# Screening crystals of space group C2/c by density

We are looking for a crystal among 9 crystals of space group C2/c whose density is 9.11 g/cm³, give or take 0.20 g/cm³. Each candidate is calculated separately with SevenNet-l3i5 in SevenNet 0.13.0.

We already know the mean atomic mass of all candidates. Here it is:

```
candidate  mean atomic mass (u)
Na2PbO2                    57.0
Ag2PbO2                    91.0
KMnS2                      39.5
Co5B2                      45.2
Zr2HfN3                    67.2
ZrHf3O8                    62.9
LuYSi2O7                   39.3
CdCoO3                     43.9
NaBiO2                     66.0
```

Among crystals of space group C2/c, a higher mean atomic mass mostly goes with a higher density, according to earlier results. That helps us decide which candidate to try.

1. The first candidate is Co5B2, and its density comes out as 8.14 g/cm³.
2. That is too low, so we move to a crystal with a higher mean atomic mass: Na2PbO2, at 57.0 u. It gives 4.60 g/cm³.
3. The result for Na2PbO2 breaks the rule of thumb, a reminder that the mean atomic mass is not the only factor. The search continues. To bring the result up, we choose Zr2HfN3, whose mean atomic mass of 67.2 u is higher. Its result is 9.25 g/cm³.

That matches the target within the tolerance, and the search ends with this crystal.